# Tuning the minimum direct gap of ZrSiC2 (P3m1) by biaxial strain in the (0001) plane

At what biaxial strain in the (0001) plane does the minimum direct gap of ZrSiC2 (P3m1) reach 0.982 eV, within 0.005 eV? Calculations with PBEsol in the unnamed code were used to find out. Bear in mind that we can only look at -1.6, -0.8, 0, +0.8 and +1.6 %, since those are the settings for which runs can be done here.

At 0 %, the starting point, the result is 0.935 eV.

Too low so far, and one point is not enough to choose a direction. The second run, at +1.6 %, gives 0.984 eV. This is within the tolerance of the target, so the search stops here after two runs.